The pressure is sought at which the lattice parameter c of ScAlN2 (R3m) comes to 15.9622 Å, to within 0.0200 Å. Runs use LDA with Quantum ESPRESSO. The answer is limited to the computed settings, which are 0, 4, 8 and 16 GPa.

At 0 GPa, the starting point, the result is 16.0621 Å. The current result is too high, and pressure usually shortens the lattice parameters. The search therefore moves to 4 GPa. This gives 15.9627 Å. The result lies within the tolerance, and the search stops here.